Tuning the mean nearest-neighbour distance of GaAlN2 (P4/mmm) by strain along [001] under uniaxial stress

Goal: a mean nearest-neighbour distance of 2.011 Å for GaAlN2 (P4/mmm), within 0.003 Å, by choice of strain along [001] under uniaxial stress. The runs are done with LDA in Quantum ESPRESSO 7.5. Only the settings -3, -2, -1 and 0 % are available for runs.

The first run, at 0 %, gives 2.049 Å.

The value so far is too high. Since stretching a crystal usually moves its atoms apart, the next run uses -1 %. It gives 2.030 Å.

A straight line through the last two runs reaches the target at about -2.0 %. The nearest available setting is -2 %, which gives 2.010 Å.

The value is close enough to the target, so the search ends after three runs.